### Matching a required transverse speed of sound within a set of crystals of four elements

From 9 crystals of four elements, a crystal is to be identified whose transverse speed of sound is 2.57 km/s, within 0.10 km/s. The transverse speed of sound is obtained one candidate at a time from PET-OMat-S calculations in UPET.

Earlier calculations give the following values of mean nearest-neighbour distance for the candidates.

| candidate | structure | mean nearest-neighbour distance (Å) |
|---|---|---|
| ScGaB2O6 | R-3 | 1.5270 |
| MgPbTeSe | P3m1 | 2.7485 |
| ZrWSiN | R3m | 2.2920 |
| Be5Hg2TeS6 | R3m | 2.2094 |
| Al2In2Sb3As | Fmm2 | 2.6388 |
| MnFe3Ni2Pt2 | Pmmm | 2.5809 |
| NaLaSn2S6 | P4/mmm | 2.7176 |
| ScAl2Ga2N5 | C2/m | 2.0588 |
| Fe3CoAg4Pt4 | Pmm2 | 2.7095 |

The choice is guided by earlier results for crystals of four elements: where the mean nearest-neighbour distance is larger, the transverse speed of sound mostly takes a smaller value.

The search begins with NaLaSn2S6. Its transverse speed of sound is calculated to be 2.07 km/s.

Since the value is too low, a candidate with a smaller mean nearest-neighbour distance is chosen, namely MnFe3Ni2Pt2 (2.5809 Å). The calculation gives 2.52 km/s.

The result matches the target of 2.57 km/s within the tolerance, so this crystal is the one looked for, found after two runs.